# Tuning the lattice parameter c of W2TeO9 (Cmmm) by pressure

A series of PBE calculations in VASP 6.6.1 was undertaken to establish the pressure at which the lattice parameter c of W2TeO9 (Cmmm) lies within 0.0030 Å of 3.8154 Å. Runs are possible at 0, 2.5, 5 and 10 GPa and at no other settings.

The initial run was made at 0 GPa and produced 3.8305 Å. Because pressure usually shortens the lattice parameters, a value that is too high indicates which side of the range to pursue. The run at 2.5 GPa was chosen on that basis and yields 3.8149 Å. The tolerance is met, and the search is accordingly closed. If the runs are interpolated, 3.8154 Å exactly is expected at approximately 2.42 GPa.